# A search among crystals with the half-Heusler structure for a wanted density

The task is to find, among 10 crystals with the half-Heusler structure, one whose density equals 3.5 g/cm³ within 0.2 g/cm³. Calculations with LDA in Quantum ESPRESSO are done one candidate at a time.

Each candidate is listed with its mean atomic mass, which is known beforehand.

| candidate | mean atomic mass (u) |
|---|---|
| ScAuSn | 120.2 |
| NbCoSn | 90.2 |
| ScAgSn | 90.5 |
| CoPtSi | 94.0 |
| BaHF | 52.4 |
| HfNiSi | 88.4 |
| MgHF | 14.8 |
| ScNiSb | 75.1 |
| LiAlGe | 35.5 |
| ScCuSn | 75.7 |

We draw on earlier results for crystals with the half-Heusler structure. In these, a higher mean atomic mass usually comes with a higher density. The search is guided accordingly.

The search starts with HfNiSi, which gives 9.6 g/cm³. The value is too high. A lower mean atomic mass is called for, so MgHF comes next (14.8 u). The result is 2.7 g/cm³. On a linear estimate, the target corresponds to a mean atomic mass of about 23.3 u. The nearest remaining candidate is LiAlGe, with a mean atomic mass of 35.5 u. It yields 3.5 g/cm³. The result matches the target of 3.5 g/cm³. This crystal is the one sought.